The question is at which pressure the Fermi velocity of TaNbSi2 (R-3m) reaches 5.343 ×10⁵ m/s, within 0.020 ×10⁵ m/s. This is answered by calculations with rSCAN in VASP. Prior to these calculations, the geometries were relaxed using another method, r2SCAN. Runs can only be performed at the following settings: 0, 4, 8 and 12 GPa.

A first calculation was made at 0 GPa, giving 5.199 ×10⁵ m/s.

A result that is too low at the edge of the range leaves only one direction open. Accordingly, 4 GPa was chosen next, giving 5.300 ×10⁵ m/s.

Moving in the same direction, a run at 8 GPa was made, since the last step did not go far enough. It yields 5.391 ×10⁵ m/s.

Between the adjacent settings 4 GPa and 8 GPa, the result passes through the target of 5.343 ×10⁵ m/s, but both values miss it by more than the tolerance. The best available setting is therefore 4 GPa, with 5.300 ×10⁵ m/s. A linear estimate puts the crossing at about 5.9 GPa.